## BaSrGa8 (C2/m): bulk modulus against share of Ga replaced by Al

We search for the share of Ga replaced by Al that brings the bulk modulus of BaSrGa8 (C2/m) to 50.6 GPa. The tolerance is 0.5 GPa. All runs use MACE-MPA-0 in MACE. Runs are possible only at 12.5, 50, 87.5 and 100 %.

We start at 100 %. The result is 54.7 GPa.
The first run at an extreme setting gave a value that was too high. This leaves settings on one side only. We therefore try 50 %. The result is 50.7 GPa.
This is within the tolerance of the target, 50.6 GPa. The search ends here, after two runs.